At which pressure does the longitudinal speed of sound of Sc (hcp) reach 5.870 km/s, to within 0.020 km/s? Calculations with PBEsol in VASP are used to find out. The choice of settings is limited to 0, 2, 4 and 6 GPa, and no further values can be calculated.

The search starts at 0 GPa. The result there is 5.720 km/s. With the first run already at an end of the range and its value too low, there was just one direction left to go. Moving that way to 4 GPa gave 6.011 km/s. A straight line through the last two runs reaches the target at about 2.1 GPa. The nearest available setting is 2 GPa, which gives 5.877 km/s. This is within the tolerance of the target, and the search is complete.